Selection from crystals of space group Imm2 that contain oxygen by volume per atom

Among 11 crystals of space group Imm2 that contain oxygen, a crystal with a volume per atom of 13.2 Å³, within 0.3 Å³, is sought. Each candidate is calculated in turn with PBE+U using VASP 6.6.1.

The table below gives the known mean atomic mass of each candidate.

| candidate | mean atomic mass (u) |
|---|---|
| BaCdNi4O8 | 43.75 |
| PrYCr2O6 | 42.98 |
| SrMnGa4O8 | 39.25 |
| Nb2VFeO8 | 35.05 |
| Cs2Ni2As2O7 | 49.62 |
| MgFe5O8 | 30.82 |
| BaSrCo4O8 | 42.05 |
| Mn2Sn4Sb2O13 | 49.34 |
| Rb2Fe2As2O7 | 41.88 |
| Nb2V2Pt4O13 | 60.76 |
| Sr2CaV2O6 | 37.56 |

As a guide, earlier data on crystals of space group Imm2 that contain oxygen show that the volume per atom is mostly larger for those whose mean atomic mass is higher.

1. For PrYCr2O6, the first candidate, the volume per atom comes out as 11.8 Å³.
2. The value lies below the target, so Mn2Sn4Sb2O13, whose mean atomic mass is higher at 49.34 u, is calculated next. It gives 13.3 Å³.

At 13.3 Å³, the result for Mn2Sn4Sb2O13 meets the target. In total, two runs were made.